**A search by density among crystals of space group P3m1 that contain nitrogen**

The task is to find, among 10 crystals of space group P3m1 that contain nitrogen, one with a density of 4.567 g/cm³, within 0.300 g/cm³. Candidates are calculated one by one with r2SCAN in VASP 6.6.1.

Candidates and their known mean atomic mass:

| candidate | mean atomic mass (u) |
|---|---|
| Ga2SbN | 68.80 |
| Zr4Ta2CN5 | 67.40 |
| Zr2NbCN2 | 52.56 |
| MgSiN2 | 20.10 |
| Ta2CN | 96.98 |
| ZrNb3C2N2 | 52.75 |
| Hf2TiCN2 | 74.15 |
| MgSnN2 | 42.76 |
| Al8P3N5 | 23.68 |
| AlGa2PN2 | 37.57 |

Earlier results for crystals of space group P3m1 that contain nitrogen show a trend. Those with a higher mean atomic mass mostly have a higher density. This guides the choice.

The first candidate is MgSiN2. Its density comes out at 3.088 g/cm³. The last result is too low. So a crystal with a higher mean atomic mass is next: AlGa2PN2, with 37.57 u. It gives 4.460 g/cm³. The tolerance is met, so this is the crystal we wanted.